Suppose we need a crystal with a band gap of 3.86 eV, within 0.20 eV, and we have 11 crystals of space group Pm to choose from. The band gap is calculated with r2SCAN in GPAW, one candidate at a time. The geometry of each crystal was taken from a previous relaxation, which used PBEsol as its method. Before calculating anything, we collect the known mean atomic mass of every candidate in a table.

```
candidate	mean atomic mass (u)
GaAl3N4	25.8
ScZn2GaIn2O8	43.1
GaAlP2	39.7
YAlGa2N4	38.9
Ni3PdGe4	71.6
Al2GaInSb2As2	79.0
InCuAgSn	101.2
Co2NiPtSi4	60.5
Al2GaInSe6	71.2
Al4SbAs2P	51.3
Al5GaN6	24.1
```

We can let earlier results guide the search. Among crystals of space group Pm, those with a higher mean atomic mass have mostly shown a smaller band gap.

To get started, we calculate Al2GaInSb2As2 and obtain 0.54 eV. That falls short of the target, so we move to a lower mean atomic mass and calculate Al5GaN6 (24.1 u). The result is 3.86 eV. That is close enough to 3.86 eV, which makes this crystal the one we wanted. We needed two runs to find it.